Which of 13 crystals that contain rhodium has a density of 9.164 g/cm³, within 0.300 g/cm³? We calculate the density one candidate at a time with PBE in Quantum ESPRESSO 7.5. The candidates and their mean atomic mass, which is known in advance, are as follows.

```
candidate    structure  mean atomic mass (u)
AlCuAgRh         F-43m                  75.3
Rh6GePb          P-6m2                 112.2
ScFeRh            Imma                  67.9
SrRh2      cubic Laves                  97.8
AlCoRh2          P-3m1                  72.9
TaRh3       Cu3Au type                 122.4
NiRh2S4         spinel                  56.1
Rh6WMo           P-6m2                 112.2
CdRh2Ge3          Fmm2                  89.4
Al2NiRh           P3m1                  53.9
TaCoRhIr          Pmmm                 133.8
RhMo2         fluorite                  98.3
Al4Ni3Rh         Im-3m                  48.4
```

Earlier results for crystals that contain rhodium show that those with a higher mean atomic mass mostly have a higher density. We use this to guide the choice.

The search begins with ScFeRh, which gives 7.264 g/cm³. With the result below the target, the next choice is CdRh2Ge3, which has a higher mean atomic mass of 89.4 u. Its result is 8.717 g/cm³. A straight line through the last two results puts the target at a mean atomic mass of about 96.0 u. Of the crystals left, SrRh2 comes nearest, at 97.8 u, and gives 8.360 g/cm³. With SrRh2, the result went the wrong way, so the mean atomic mass clearly is not the whole story. We keep searching. Since the result is below the target, we pick a crystal with a higher mean atomic mass, namely Rh6GePb (112.2 u). It gives 12.194 g/cm³. Drawing a straight line through the two latest results suggests a mean atomic mass of about 100.8 u. The closest remaining candidate is RhMo2 (98.3 u), which gives 9.148 g/cm³. This is close enough, so the search ends with this crystal after five runs.